The question was at which biaxial strain in the (001) plane the mean nearest-neighbour distance of CaF2 (rutile) comes to 2.2984 Å, within 0.0010 Å. We answered it with PBE calculations in VASP. The calculations are limited to 0, +1.2, +2.4 and +3.6 %.

The first run, at 0 %, gave 2.2768 Å.

So far the result is too low. It is known that stretching a crystal usually moves its atoms apart. The search therefore moves to +2.4 %. There the value is 2.3007 Å.

With the target between the results at 0 % and +2.4 %, the next run was placed at +1.2 %. It yielded 2.2979 Å.

This lies within the tolerance of the target value. No further runs are needed.